This search goes through 9 crystals that contain magnesium looking for an effective hole mass of 0.30 mₑ, within 0.03 mₑ. We run AM05 in SIESTA on one candidate at a time.

From previous calculations we know the band gap for every candidate. Here they are:

```
candidate,structure,band gap (eV)
MgPbSeS,R3m,0.90
Mg4ZnHgO6,P-3m1,1.31
MgZnSe2,P6_3mc,1.72
Mg3Hg3Se5S,Cm,0.51
MgPbTeSe,R3m,0.58
Mg4PNCl2,I-4m2,1.49
CsMg4As2P,P4/mmm,1.40
MgZn4O5,I-4m2,1.24
MgSnS3,Cm,0.70
```

We lean on earlier results for crystals that contain magnesium, in which a larger band gap mostly goes together with a larger effective hole mass.

The first candidate is Mg4ZnHgO6, and it gives 1.16 mₑ. To bring the value down to the target, we chose a crystal with a smaller band gap, namely Mg3Hg3Se5S at 0.51 eV. The result is 0.19 mₑ. From the last two points, a straight line suggests a band gap of about 0.60 eV. We picked MgPbTeSe, the closest remaining candidate at 0.58 eV, and got 0.28 mₑ. This is the one we were looking for, found after three runs.